To find out at which biaxial strain in the (010) plane the mean nearest-neighbour distance of Ge2Sb2Se5 (Cm) equals 2.672 Å to within 0.001 Å, a series of optB88-vdW calculations was run in CP2K. Only the settings -0.8, 0, +0.8 and +1.6 % were available for the runs.

Starting at 0 %, the calculation returns 2.676 Å. It is known that stretching a crystal usually moves its atoms apart. As the current value was too high, this pointed towards -0.8 %, and that run returned 2.672 Å. Since this result lies within the tolerance, the search was complete after two runs.